We search 8 crystals that contain tin for one with a minimum direct gap of 0.682 eV, give or take 0.100 eV, running revPBE in GPAW 26.7.0 for one candidate at a time. Before these calculations, another method, PBE, relaxes the crystal structures.

The table below gives the mean atomic mass, known in advance, for each candidate.

```
candidate   structure  mean atomic mass (u)
CdSnF6            R-3                    43
Cd2SnO4          Imma                    58
K2SnI6         P4/mnc                   106
Ge2Sn2Te3S         Cm                   100
SnS              Pnma                    75
TiSnPb2O6       Fm-3m                    68
SnSiO4             C2                    35
Ti2SnPb3O9         Cm                    65
```

For crystals that contain tin, earlier results link a higher mean atomic mass to a smaller minimum direct gap in most cases. That guides which candidate comes next.

1. Starting candidate CdSnF6. Result: 4.005 eV.
2. Too high. We pick K2SnI6 with a higher mean atomic mass of 106 u and obtain 0.730 eV.

That matches 0.682 eV, and the search ends with this crystal after two runs.